### Tuning the band gap of Sc3In2N5 (Immm) by pressure

We want the pressure at which Sc3In2N5 (Immm) has a band gap of 0.906 eV, with a tolerance of 0.004 eV. Each run is a PBEsol calculation in FLEUR MaX-R8.1. The crystal structures were relaxed beforehand with a different method, LDA. For this question, the set of allowed settings is fixed: 0, 5, 10 and 20 GPa.

We start at 20 GPa. The result is 0.864 eV.

The result of the first run, made at the edge of the range of settings, was below the target. This leaves settings on one side only. Of these, 5 GPa is run next, with the result 0.929 eV.

A straight line through the last two runs reaches the target at about 10.3 GPa. The nearest available setting is 10 GPa, and it gives 0.909 eV.

The result meets the target of 0.906 eV within the tolerance. The search stops here.